Among 12 sheets that contain bromine, the aim is to find one whose work function equals 5.412 eV to within 0.060 eV. Candidates are calculated one after another with PBE+D3(BJ) in GPAW.

The following table reports the mean nearest-neighbour distance of each candidate from earlier calculations.

| candidate | form | mean nearest-neighbour distance (Å) |
|---|---|---|
| WAsBr | single layer | 2.61 |
| ZrTiAs2Br2 | 2 layers | 2.59 |
| ZrHfAs2Br2 | 2 layers | 2.68 |
| TiBr3 | 2 layers | 2.54 |
| TiPBr | 2 layers | 2.48 |
| Nb3Br8 | single layer | 2.63 |
| TiBrO | single layer | 2.18 |
| LaBr2 | single layer | 3.04 |
| Ta3Br8 | 2 layers | 2.63 |
| GaCBr | parallel, Br over Ga | 2.08 |
| ZrPbPBr | 2 layers | 2.66 |
| YCBr | 2 layers | 2.17 |

For sheets that contain bromine, earlier results indicate that the mean nearest-neighbour distance and the work function mostly move in opposite directions: a larger mean nearest-neighbour distance tends to accompany a smaller value of work function. The choice of candidates follows this. The search starts with TiBrO, whose work function comes out as 4.766 eV. Because the result is too low, GaCBr is calculated next. Its mean nearest-neighbour distance of 2.08 Å is smaller, and it yields 5.453 eV. This is the crystal that was looked for, and the search ends.